### Selection of a crystal by minimum direct gap from crystals of two elements

Which of 12 crystals of two elements has a minimum direct gap of 1.086 eV, within 0.200 eV? We calculated the minimum direct gap with HISS in the unnamed plane-wave code, one candidate at a time. As a starting point, the table below lists the mean nearest-neighbour distance of each candidate as obtained in earlier calculations.

```json
[
  {"candidate": "GeS2", "structure": "I-42d", "mean nearest-neighbour distance (Å)": 2.207},
  {"candidate": "Au3N", "structure": "ReO3 type", "mean nearest-neighbour distance (Å)": 2.132},
  {"candidate": "BiO2", "structure": "C2/c", "mean nearest-neighbour distance (Å)": 2.072},
  {"candidate": "MgO2", "structure": "Pa-3", "mean nearest-neighbour distance (Å)": 1.650},
  {"candidate": "ZnS", "structure": "wurtzite", "mean nearest-neighbour distance (Å)": 2.334},
  {"candidate": "ZnS", "structure": "P3m1", "mean nearest-neighbour distance (Å)": 2.334},
  {"candidate": "Mg2Si", "structure": "antifluorite", "mean nearest-neighbour distance (Å)": 2.741},
  {"candidate": "CdO", "structure": "rock salt", "mean nearest-neighbour distance (Å)": 2.340},
  {"candidate": "PbS", "structure": "rock salt", "mean nearest-neighbour distance (Å)": 2.975},
  {"candidate": "ZnS", "structure": "zinc blende", "mean nearest-neighbour distance (Å)": 2.334},
  {"candidate": "MgO", "structure": "wurtzite", "mean nearest-neighbour distance (Å)": 1.965},
  {"candidate": "BaSe3", "structure": "P-42_1m", "mean nearest-neighbour distance (Å)": 2.601}
]
```

The choice of candidates was guided by earlier results for crystals of two elements, in which a larger mean nearest-neighbour distance mostly goes with a smaller minimum direct gap. For MgO, the first candidate, the calculation yields 6.226 eV. The value lies above the target. The next candidate, Mg2Si, has a larger mean nearest-neighbour distance of 2.741 Å and gives 2.918 eV. As the result exceeds the target, we turned to a crystal with a larger mean nearest-neighbour distance, namely PbS (2.975 Å), which yields 0.992 eV. This crystal thus satisfies the target of 1.086 eV within the tolerance and is the one sought.